To find the share of Ga replaced by B at which the formation energy of AlGa2InP4 (Amm2) is -0.16 eV/atom, within 0.02 eV/atom, I ran a series of calculations with PET-MAD-S 1.6 in UPET. Bear in mind that the calculations can be set up at 0, 25, 50, 75 and 100 % and at no other settings.

The first setting was 50 %, with a result of -0.32 eV/atom. It was too low, and without a second point I had no idea which way to go, so I ran 0 % as well, giving -0.52 eV/atom. The last two runs, joined by a straight line, point to about 90 %. I ran the nearest setting available, 100 %, which came out at -0.17 eV/atom. Since this lies within the tolerance, the search was complete after three runs.